Matching a wanted elastic constant C12 among crystals that contain lutetium

We have 13 crystals that contain lutetium and want one with an elastic constant C12 of 69 GPa, give or take 4 GPa. Each candidate gets its own MACE-MPA-0 calculation in MACE 0.3.16. Each candidate's formation energy comes from earlier calculations and appears in the table below.

| candidate | structure | formation energy (eV/atom) |
|---|---|---|
| Lu2Ti2O7 | Fd-3m | -3.509 |
| LuMgNO | P4/mmm | -2.303 |
| Lu2MgAl | Heusler | -0.244 |
| LuCo2SiGe | I4mm | -0.694 |
| LuNbSi2O8 | I-4m2 | -3.055 |
| LuScO3 | P3m1 | -3.672 |
| LuSiO | R-3m | -2.308 |
| LuYO3 | P-3m1 | -3.701 |
| NaLuO2 | I4_1/amd | -3.008 |
| La6LuYO12 | R-3 | -3.653 |
| La2LuAlO6 | R3 | -3.416 |
| LuAl3 | P6_3/mmc | -0.398 |
| LuYBiSb | R3m | -0.960 |

For crystals that contain lutetium, earlier results link the two properties in opposite directions: where the formation energy is higher, the elastic constant C12 is mostly lower. That pattern steers the search.

1. The search starts with LuScO3. Its elastic constant C12 is 147 GPa.
2. Since the value lies above the target, we choose LuYBiSb for its higher formation energy, -0.960 eV/atom. Its result is 31 GPa.
3. That is too low, so we pick a crystal with a lower formation energy: LuMgNO, with -2.303 eV/atom. It gives 49 GPa.
4. The result falls short. The next candidate, NaLuO2, has a lower formation energy of -3.008 eV/atom and yields 99 GPa.
5. The last two results, joined by a straight line, suggest a formation energy of about -2.585 eV/atom. Among those left, LuSiO (-2.308 eV/atom) fits best. Its result is 92 GPa.

For a crystal that meets the target of 69 GPa, the results and the search rule call for a formation energy from -2.308 eV/atom to -2.303 eV/atom. That is where the search stops, because no untried candidate falls in the range. The closest value so far, 49 GPa, belongs to LuMgNO.